The aim is to establish, by PBE calculations in GPAW 26.7.0, the biaxial strain in the (0001) plane at which the mean nearest-neighbour distance of Si6Ge5C (P3m1) equals 2.296 Å to within 0.001 Å. For this study, calculations are possible at -0.8, 0, +0.8 and +1.6 % and at no other setting.

Starting at +0.8 %, the value obtained is 2.306 Å.

The value so far is too high. Since stretching a crystal usually moves its atoms apart, the next setting is 0 %, on the side this indicates. It gives 2.296 Å. That is within tolerance. The required setting is 0 %, giving 2.296 Å against a target of 2.296 Å, found in two runs.